Screening crystals with the antifluorite structure for a target band gap

Which of 9 crystals with the antifluorite structure has a band gap of 1.6 eV, within 0.1 eV? We calculate the band gap with AM05 in VASP, one candidate at a time. Before starting, here is the mean atomic mass of every candidate:

```
candidate  mean atomic mass (u)
Rb2O                       62.3
K2Se                       52.4
Li2O                       10.0
Li2S                       15.3
Cd2C                       78.9
Mg2Sn                      55.8
Na2Se                      41.7
Li2Se                      31.0
Rb2Se                      83.3
```

Earlier results for crystals with the antifluorite structure show that those with a higher mean atomic mass mostly have a smaller band gap. We use this to guide the choice.

Starting with Li2O, we get a band gap of 4.9 eV.

Since we are above the target, we move to a higher mean atomic mass and try Rb2O, with a mean atomic mass of 62.3 u. This gives 1.5 eV.

That meets the target of 1.6 eV within the tolerance, so this is the crystal we wanted.